We need the biaxial strain in the (001) plane that brings the volume per atom of YSc2In2N5 (Imm2) to 12.942 Å³, within 0.040 Å³. Runs are made with MACE-MPA-0 in MACE. Results can be obtained only for -2, -1, 0, +1 and +2 %.

At 0 %, the first calculation gives 12.752 Å³.

Current result: too low. From physics, stretching a crystal usually gives it more volume. So the search moves to +2 %. Result: 13.142 Å³.

The last two points, joined by a straight line, hit the target near +1.0 %. Next run: +1 %. Result: 12.944 Å³.

This falls within the tolerance, and the search is done.